The question addressed here is at which strain along [11-20] under uniaxial stress the volume per atom of Si2GeC (R3m) comes to 15.46 Å³ within 0.01 Å³. Calculations with PET-OMat-S in UPET provide the answer. Calculations are available only at the settings -0.75, 0, +0.75 and +1.5 %.

Starting at 0 %, the calculation returns 15.34 Å³.
Physical reasoning fixes the next step. The present value is too low, and stretching a crystal usually gives it more volume, so the search continues with +0.75 %, giving 15.39 Å³.
By a linear estimate through the last two points, the target lies at about +1.80 %. The next run therefore uses +1.5 % and gives 15.46 Å³.
The target of 15.46 Å³ is thereby met within the tolerance, and the search ends after three runs.

The following table gives all runs in the order in which they were carried out.

| strain (%) | volume per atom (Å³) |
|---|---|
| 0 | 15.34 |
| 0.75 | 15.39 |
| 1.5 | 15.46 |